The aim is to find the biaxial strain in the (001) plane at which the volume per atom of Ga2S3 (Cc) reaches 23.431 Å³, within 0.070 Å³. This is determined by a series of SevenNet-0 calculations in SevenNet. Within this study, a crystal can be evaluated at -1.2, 0, +1.2 and +2.4 % only.

The search begins at 0 %, where the result is 22.556 Å³. The result up to this point is too low. Given that stretching a crystal usually gives it more volume, the setting +2.4 % is examined next. It gives 23.439 Å³. The result lies within the tolerance, so the search is concluded.